Which of the 10 crystals that contain magnesium has a maximum zone-centre phonon frequency without LO shift of 543.3 cm⁻¹? A result within 30.0 cm⁻¹ is accepted, and the maximum zone-centre phonon frequency without LO shift is obtained for each candidate separately from CHGNet 0.3.0 calculations in the chgnet package.

For each candidate, the bulk modulus has been calculated previously. These values are collected in the table.

| candidate | structure | bulk modulus (GPa) |
|---|---|---|
| MgZnMo2O8 | P2 | 107.5 |
| Mg2Sn | antifluorite | 38.4 |
| Mg3Cd | Cu3Au type | 35.3 |
| MgZnW2O8 | P2 | 111.2 |
| MgZnCd2O4 | R3m | 95.1 |
| Mg2TaMoO6 | R3 | 122.0 |
| MgZn2O3 | P3m1 | 112.9 |
| Mg2Ni | antifluorite | 49.1 |
| YMg | CsCl type | 47.2 |
| Mg2CrSeO8 | Amm2 | 49.6 |

Earlier results for crystals that contain magnesium show that those with a higher bulk modulus mostly have a higher maximum zone-centre phonon frequency without LO shift. This is used to guide the choice of the next candidate.

1. The first candidate is MgZnW2O8, and its maximum zone-centre phonon frequency without LO shift is found to be 803.4 cm⁻¹.
2. Since the result exceeds the target, the next candidate should have a lower bulk modulus. MgZnCd2O4 is chosen (95.1 GPa), and 524.1 cm⁻¹ is obtained.

This crystal is therefore the one sought, and the search is ended.